## Co3NiSi4 (R3): setting the volume per atom by strain along [1-100] under uniaxial stress

The question is which strain along [1-100] under uniaxial stress brings the volume per atom of Co3NiSi4 (R3) to 10.92 Å³, within 0.01 Å³. Calculations with SevenNet-0 in SevenNet answer it. The set of possible settings is limited to -3, -1.5, 0, +1.5 and +3 %.

Run one is at 0 %. It gives 11.02 Å³. The value so far is too high. It is known that stretching a crystal usually gives it more volume. This points to -1.5 %. The run there gave 10.97 Å³. A straight line through the last two results points to roughly -3.0 %. The next run uses -3 %, the nearest setting. It yields 10.92 Å³. The value falls inside the tolerance. The search took three runs in all.